The target is a substitution energy of 6.6 eV, with a tolerance of 0.3 eV. We compute candidates from 14 mercury-doped crystals one after the other, using PBE in Quantum ESPRESSO 7.5.

We take the distance to the site's neighbours of each candidate from earlier calculations and collect it in the table below.

\begin{tabular}{lrrr}
\hline
candidate & crystal structure & defect & mean distance to neighbours (Å) \\
\hline
Cu3AgO2 & R-3m & Hg-doped, cell of 24 atoms & 2.6887 \\
Al4AsP3 & Amm2 & Hg-doped, cell of 32 atoms & 2.5755 \\
CuAgBr2 & R3m & Hg-doped, cell of 28 atoms & 2.8917 \\
ScAlCl6 & R-3 & Hg-doped, cell of 32 atoms & 2.6258 \\
MgCd2S3 & P6\_3mc & Hg-doped, cell of 36 atoms & 2.5812 \\
InAu & P4/mmm & Hg-doped, cell of 32 atoms & 3.1347 \\
Al2PN & P3m1 & Hg-doped, cell of 36 atoms & 2.4789 \\
Al5Ga2InN8 & P-42m & Hg-doped, cell of 32 atoms & 2.2156 \\
ZnCd2S3 & P3m1 & Hg-doped, cell of 24 atoms & 2.5672 \\
AlGaIn2O6 & R3 & Hg-doped, cell of 40 atoms & 2.2861 \\
TiGaCu6 & P4/mmm & Hg-doped, cell of 32 atoms & 2.7019 \\
LiF & I4/mmm & Hg-doped, +0.5\% biaxial strain in the (001) plane, cell of 32 atoms & 2.5336 \\
AlIn3O6 & R3 & Hg-doped, cell of 40 atoms & 2.3546 \\
ScInO3 & R32 & Hg-doped, cell of 40 atoms & 2.3538 \\
\hline
\end{tabular}

Among mercury-doped crystals, a larger distance to the site's neighbours has mostly gone together with a lower substitution energy in earlier results, and the search makes use of this.

The search opens with Hg-doped TiGaCu6. Its substitution energy is 0.9 eV.

Since the result is too low, we go to a smaller distance to the site's neighbours: Hg-doped Al5Ga2InN8, at 2.2156 Å, gives 6.9 eV.

For Hg-doped Al5Ga2InN8 the value is 6.9 eV, close enough to 6.6 eV. The search takes two runs.